For Ga3InO6 (R3), which strain along [0001] under uniaxial stress brings the band gap to 3.87 eV? We accept a result within 0.01 eV. Calculations are done with GLLB-SC, using GPAW. Before these calculations, the structures had been relaxed with PBE. The available settings are -1.2, 0, +1.2 and +2.4 %. No other values can be run.

Starting at +1.2 % gives 3.74 eV. The result lies below the target. To see which way to move, we run at 0 %. The value there is 3.81 eV. The linear estimate from the last two runs is about -1.0 %. We take -1.2 %, the closest available setting. The result is 3.86 eV. The result lies within the tolerance, so the search is over.